This entry tracks the search for the biaxial strain in the (100) plane that brings the volume per atom of V2O5 (P-1) to 13.30 Å³, within 0.01 Å³, using PBE+D3(BJ) calculations in VASP 6.6.1. Keep in mind that results exist only at 0, +1, +2 and +3 %.

Starting at 0 %, we get 13.14 Å³. So far the result is too low. We know that stretching a crystal usually gives it more volume, so the search moves to +1 %. That run gives 13.17 Å³. Right direction, too small a step. A run further along, at +2 %, comes out at 13.23 Å³. A linear estimate from the last two runs points to about +3.2 %. We use +3 %, the closest setting available, and get 13.30 Å³. It is within the tolerance, so the search is done after four runs.